## Screening films that contain lithium for a target electron affinity

Which of 12 films that contain lithium has an electron affinity of 4.08 eV within 0.08 eV? Candidates calculated in turn with LDA using GPAW. Input structures: relaxed with PBEsol.

Band gap for each candidate, from earlier calculations:

| candidate | crystal structure | film | band gap (eV) |
|---|---|---|---|
| CaLiAlF6(11-20) | P312 | 10.0 Å | 6.17 |
| Li3Cu2I5(110) | – | 10 Å, Cu at the surface | 1.48 |
| Li2NbBiO6(11-20) | R-3 | 7.8 Å | 0.88 |
| Li4TaAlO6(010) | Amm2 | 15.5 Å | 3.09 |
| LiGaO2(100) | Pna2_1 | 10.8 Å | 1.92 |
| Na2LiH3S3(100) | – | 11 Å, Li at the surface | 2.78 |
| LiSbBr2F2(100) | Pmn2_1 | 7.8 Å | 3.05 |
| LiInTe2(11-20) | P3m1 | 4.5 Å | 2.03 |
| Li3Ag2I5(110) | – | 10 Å, Ag at the surface | 1.59 |
| LiI(110) | – | 10 Å, Li at the surface | 3.44 |
| LiCuBr2(100) | Pmn2_1 | 4.0 Å | 2.31 |
| LiNbO3(11-20) | R3c | 10.3 Å | 3.08 |

For films that contain lithium, earlier results give a trend: where the band gap is larger, the electron affinity is mostly smaller. The choice of candidates follows this. LiCuBr2(100) first. Result 2.60 eV. Below target, so smaller band gap next: Li2NbBiO6(11-20), band gap 0.88 eV, gives 6.40 eV. Linear estimate puts the band gap at about 1.75 eV, so Li3Ag2I5(110) (1.59 eV) is next. It gives 4.52 eV. A line through the last two points gives band gap near 1.76 eV. LiGaO2(100), at 1.92 eV, is nearest. Result 4.12 eV. That meets the target of 4.08 eV, so this crystal is the one looked for. Stopped after four runs.